### Which biaxial strain in the (10-10) plane gives Al2GaIn3N6 (P3m1) the wanted band gap

For Al2GaIn3N6 (P3m1), the biaxial strain in the (10-10) plane is sought that brings the band gap to 0.31 eV, within 0.01 eV, using optB88-vdW calculations in CP2K. The geometries used here were relaxed with r2SCAN in an earlier step. Calculations are available only at 0, +0.5, +1 and +1.5 %.

A first calculation at +0.5 % returns 0.26 eV. The value lies below the target. With one point the direction is unknown, so a second run follows at 0 %, giving 0.32 eV. This matches the target within the tolerance. The search ends here, after two runs.